Which of 10 crystals that contain magnesium has a minimum direct gap of 3.30 eV, within 0.10 eV? Candidates were calculated one after another with HSE03 in VASP. Each structure had been relaxed with PBEsol before the present calculations.

For every candidate, the mean atomic mass is available beforehand, as listed below.

```
candidate  structure  mean atomic mass (u)
MgPbSeS         P3m1                    86
MgZnHgS3        P3m1                    64
MgZnHgTe3       Imm2                   112
MgCdS2           R3m                    50
Mg2HgSeS2       P3m1                    65
MgZnSe2        P-6m2                    62
Mg2BrCl3       P-6m2                    39
MgZnHF3         Cmcm                    25
Mg2CrSO8        Amm2                    22
MgAl2S4       spinel                    30
```

Among crystals that contain magnesium, a higher mean atomic mass has mostly gone with a smaller minimum direct gap in earlier results. The search was guided by this relation.

Starting with MgZnHgTe3, we obtain a minimum direct gap of 1.36 eV.

Next, Mg2HgSeS2 was chosen for its lower mean atomic mass of 65 u, since the previous value was too low. It yields 1.42 eV.

The result falls short of the target. Moving to a lower mean atomic mass, we calculated MgAl2S4 (30 u) and obtained 3.31 eV.

The search among crystals stopped here, with the sought crystal identified after three runs.